Biaxial strain in the (11-20) plane as a control parameter for the mean nearest-neighbour distance of Si2GeC3 (P6_3mc)

For Si2GeC3 (P6_3mc), we look for the biaxial strain in the (11-20) plane that gives a mean nearest-neighbour distance of 1.8946 Å, accepting a deviation of 0.0020 Å. The runs are done with VASP at the PBE level. Each run must use one of the settings -2.4, -1.6, -0.8 and 0 %. Other settings are not available.

The first run, at 0 %, gives 1.9061 Å.

Known from physics: stretching a crystal usually moves its atoms apart. With the current value too high, the search moves to -0.8 % and obtains 1.8946 Å.

The target is reached within the tolerance after two runs, and the search is complete.